At which biaxial strain in the (10-10) plane does the minimum direct gap of GaBO3 (R-3c) reach 5.86 eV, within 0.03 eV? We answer this with mBJ calculations in VASP 6.6.1. Structures come from an earlier relaxation with r2SCAN. The calculations can be run at 0, +1, +2 and +3 % and at no other settings.

Starting at +2 %, the result is 6.05 eV. The value is too high. With a single point the direction is unclear, so we try +1 %, which gives 6.23 eV. A linear estimate from the last two points puts the target near +3.1 %. We run at +3 %, the closest setting, and get 5.87 eV. That is close enough to the target of 5.86 eV, and no further runs are needed.